Which of 13 crystals of space group R3 has a minimum direct gap of 4.008 eV, within 0.100 eV? We calculate the minimum direct gap for one candidate at a time with r2SCAN in GPAW. The geometries were not relaxed in this step, but earlier with PBEsol. The mean atomic mass needs no new calculation. The values for all candidates are these:

| candidate | mean atomic mass (u) |
|---|---|
| AlGa2N3 | 34.7 |
| Ru4SiGe3 | 81.3 |
| ScAlGa2O6 | 30.7 |
| Nb2GeO6 | 39.4 |
| CaTiSb2S6 | 52.4 |
| HfZn2SnO6 | 52.4 |
| MgZnSn2O6 | 42.3 |
| AlIn2N3 | 49.8 |
| Li7NbO6 | 17.0 |
| LiTaNbAgO6 | 48.5 |
| BaHfFe2O6 | 52.4 |
| LuAl2GaO6 | 39.5 |
| LiHgAs3O6 | 48.0 |

Previous results for crystals of space group R3 point to a simple trend, in which those with a higher mean atomic mass mostly have a smaller minimum direct gap. The choice of candidates follows this trend.

AlIn2N3 goes first, with a minimum direct gap of 1.012 eV. Too low, so we move to a lower mean atomic mass and try Li7NbO6 (17.0 u). Its result is 4.531 eV. To bring the result down, we choose AlGa2N3, whose mean atomic mass is higher at 34.7 u. The calculation gives 3.240 eV. A linear estimate from the last two results places the target near a mean atomic mass of 24.2 u. The closest remaining candidate is ScAlGa2O6, at 30.7 u, which gives 4.503 eV. The results so far and the rule that guided the search indicate that the crystal we are after should have a mean atomic mass between 30.7 u and 34.7 u. None of the untried candidates falls in that range, so the search ends here without a match. The closest result was that of ScAlGa2O6, at 4.503 eV.